Among 14 crystals that contain zinc, we look for one with a mean nearest-neighbour distance of 2.02 Å, to within 0.03 Å. Candidates are calculated one after another with r2SCAN+D4 in the unnamed plane-wave code.

The following table gives the known mean atomic mass for every candidate.

| candidate | mean atomic mass (u) |
|---|---|
| Zn2AlInO5 (P6_3/mmc) | 39.2 |
| Zn4SeS3 (P-43m) | 54.6 |
| ZnIn2O4 (spinel) | 51.3 |
| Mg2Zn3Te5 (R3m) | 88.3 |
| Ca2ZnO3 (P-3m1) | 32.3 |
| Mg3ZnO4 (P4/mmm) | 25.3 |
| ZnAlGaO4 (Imma) | 32.3 |
| Zn2AlAgS2O2 (Fmm2) | 45.2 |
| ZnGaCuS3 (Cm) | 49.1 |
| Zn2AlCuTe4 (I-42m) | 91.5 |
| ZnBe3TeSe2S (Cm) | 51.3 |
| Zn2AlAgO4 (I-42m) | 41.2 |
| Zn2AlGa2InO8 (C2/m) | 38.6 |
| ZnO (R3m) | 40.7 |

Earlier results hold a useful trend for crystals that contain zinc. Their mean nearest-neighbour distances mostly rise with their mean atomic masses, so a higher mean atomic mass points to a larger mean nearest-neighbour distance, and this guides the choice. The calculation for ZnBe3TeSe2S, the first candidate, gives 2.24 Å. Above the target: the next choice is ZnAlGaO4, with a lower mean atomic mass of 32.3 u, giving 1.93 Å. A straight line through the last two results puts the target at a mean atomic mass of about 37.8 u. Of the remaining candidates, Zn2AlGa2InO8 comes nearest, at 38.6 u, and gives 1.96 Å. Too low, so we move to a higher mean atomic mass. For Zn2AlAgO4, with 41.2 u, the result is 1.89 Å. The step to Zn2AlAgO4 went the wrong way, contrary to the rule of thumb. The mean atomic mass is only part of the picture. With the result below the target, ZnGaCuS3 is calculated next, as its mean atomic mass of 49.1 u is higher. This yields 2.27 Å. Joining the last two results by a straight line gives a mean atomic mass of about 43.9 u. Among those left, Zn2AlAgS2O2, at 45.2 u, is nearest. Its result is 2.03 Å. This is the crystal sought. It was found after six runs.